Which of 10 films with (11-20) faces has a surface energy of 0.419 J/m², within 0.050 J/m²? The surface energy is calculated with PET-OMat-S+D3(BJ) in UPET 0.3.1, one candidate at a time.

Previous calculations provide the mean nearest-neighbour distance for each candidate, shown in the table.

```
candidate         crystal structure   film  mean nearest-neighbour distance (Å)
Cd4HgS5(11-20)                  R3m  4.2 Å                                2.473
AgBiS2(11-20)                  R-3m  6.2 Å                                2.457
ZrRuN2(11-20)                  R-3m  6.6 Å                                2.109
In5SbP4(11-20)                  R3m  8.5 Å                                2.574
In3As2P(11-20)                 P3m1  8.6 Å                                2.592
Hf2P2S(11-20)                 P-3m1  3.8 Å                                2.461
ScAl2InN4(11-20)               P3m1  6.6 Å                                1.922
CaBe2As2(11-20)               P-3m1  7.7 Å                                2.355
GaInN2(11-20)                   R3m  8.5 Å                                1.969
GaInAs2(11-20)                  R3m  8.3 Å                                2.506
```

In earlier results for films with (11-20) faces, mean nearest-neighbour distances and surface energies mostly move in opposite directions: a larger mean nearest-neighbour distance, a lower surface energy. The selection follows this trend. AgBiS2(11-20) comes first and gives 0.523 J/m². The result is above the target. We move to a larger mean nearest-neighbour distance and take Cd4HgS5(11-20) (2.473 Å), which gives 0.442 J/m². This is the crystal that was looked for. Total: two runs.